Determination of the pressure at which GeO2 (rutile) attains a target elastic constant C44

The pressure at which the elastic constant C44 of GeO2 (rutile) reaches 150.32 GPa, within 0.50 GPa, was sought by calculations at the PBEsol level with Quantum ESPRESSO 7.5. For this search, computations are limited to the settings 0, 1.5, 3 and 6 GPa.

A first calculation was made at 0 GPa, yielding 140.93 GPa.

A value below the target was obtained in the first run, which used a setting at one end of the range. The search is therefore continued on the one remaining side, with 3 GPa. The result is 145.93 GPa.

The last two results, joined by a straight line, place the target at about 5.6 GPa. At 6 GPa, the nearest setting available, 150.61 GPa was obtained.

The value of 150.61 GPa at 6 GPa satisfies the target. The search was ended after three runs.